Searching crystals that contain aluminium for a set Young's modulus

Of 14 crystals that contain aluminium, we looked for one with a Young's modulus of 138.98 GPa to within 10.00 GPa, calculating the Young's modulus with PET-OMat-S in UPET for one candidate at a time. The formation energy of each candidate was known from earlier calculations:

```
candidate,structure,formation energy (eV/atom)
GaAlN2,R3m,-0.9750
TiAlCoMo,F-43m,-0.0169
Sc2AlGa2N5,R3m,-0.9987
AlFe4Pd2Bi,R3m,-0.0046
Ta6AlPt,Pm-3,-0.3111
AlBAsN,P3m1,-0.5598
Sc4Al3InN8,C2/m,-1.3368
AlMo2B2,Cmmm,-0.4628
TaAl2Ni,I-4m2,-0.2197
Al6CoNiCu2,P3m1,-0.4165
Al3Mo3SiGe2,C2,-0.3062
AlN,wurtzite,-1.4665
Al2SbAs,C222,-0.2957
Al3Cu2Ir,P4/mmm,-0.4448
```

The choice was guided by earlier results for crystals that contain aluminium: a higher formation energy mostly went with a lower Young's modulus.

The first candidate was TiAlCoMo, with a Young's modulus of 98.71 GPa. Too low: the next choice was TaAl2Ni, whose formation energy was lower at -0.2197 eV/atom. The result was 132.45 GPa. This crystal was the one sought, which ended the search.